## Crystals of the CsCl type: search for a crystal with the required maximum zone-centre phonon frequency without LO shift

Among 13 crystals of the CsCl type, a crystal with a maximum zone-centre phonon frequency without LO shift of 221.59 cm⁻¹ (tolerance 7.00 cm⁻¹) was sought. Each candidate was calculated in turn with PBEsol in ABINIT 10.8.3. From earlier calculations, the bulk modulus was available for every candidate:

| candidate | bulk modulus (GPa) |
|---|---|
| NbMo | 232.93 |
| AlCo | 195.37 |
| TaNb | 193.96 |
| CsAu | 15.17 |
| AlIr | 250.33 |
| ZnAu | 143.58 |
| ZrRu | 199.10 |
| GaRu | 226.57 |
| MgAu | 92.78 |
| AlRu | 220.41 |
| LiIn | 34.60 |
| VMo | 243.70 |
| AlRh | 211.91 |

Previous results for crystals of the CsCl type had shown that a higher bulk modulus was mostly accompanied by a higher maximum zone-centre phonon frequency without LO shift, and the next pick was based on this. The first candidate was ZrRu, with a maximum zone-centre phonon frequency without LO shift of 191.71 cm⁻¹. Too low. The next candidate, GaRu, had a higher bulk modulus (226.57 GPa) and gave 222.99 cm⁻¹. This crystal matched the requirement, and the search ended after two runs.